Locating a crystal with a specified density of states near the Fermi level among crystals that contain cobalt

Among 16 crystals that contain cobalt, we look for one whose density of states near the Fermi level lies within 0.05 states/eV per atom of 0.69 states/eV per atom. The calculations use GPAW at the RPBE level, one candidate at a time. These calculations start from structures that had already been relaxed with PBEsol.

The candidates, with their known values of mean atomic mass, are as follows.

| candidate | structure | mean atomic mass (u) |
|---|---|---|
| NbCo2 | cubic Laves | 70.3 |
| MnCoB2 | Pmn2_1 | 33.9 |
| CoNi2Pd3 | Amm2 | 82.6 |
| CoPtB2 | Pmn2_1 | 68.9 |
| MnCoO3 | R-3 | 32.4 |
| CoCu3 | Pmm2 | 62.4 |
| FeCo | CsCl type | 57.4 |
| Fe5Co4Pd | P4/m | 62.1 |
| InCoAu | P6_3/mmc | 123.6 |
| InCo6BiN2 | P4/mmm | 70.5 |
| LaCo2P2 | I4/mmm | 63.7 |
| Nb2CoCuSn2 | P3m1 | 91.0 |
| Co2NiSn2S2 | C2/m | 68.3 |
| Co2Ir | CdI2 type | 103.4 |
| CoSi2 | fluorite | 38.4 |
| Co2Mo | cubic Laves | 71.3 |

Among crystals that contain cobalt, a higher mean atomic mass has mostly gone with a higher density of states near the Fermi level in earlier results. The search uses this to decide which candidate to try.

The first candidate is InCoAu, with a calculated density of states near the Fermi level of 0.96 states/eV per atom. Since the value is too high, Co2Ir is tried next because of its lower mean atomic mass of 103.4 u. Its result is 1.29 states/eV per atom. Against the rule of thumb, Co2Ir takes the value further from the target. Clearly the mean atomic mass is not all that matters, and the search goes on. As the value exceeds the target, a crystal with a lower mean atomic mass is chosen next. This is Co2NiSn2S2, at 68.3 u, and the result is 0.75 states/eV per atom. A linear estimate from the last two results suggests a mean atomic mass of roughly 64.4 u. The nearest remaining candidate is LaCo2P2, at 63.7 u, which yields 0.71 states/eV per atom. This crystal meets the target of 0.69 states/eV per atom, which concludes the search after four runs.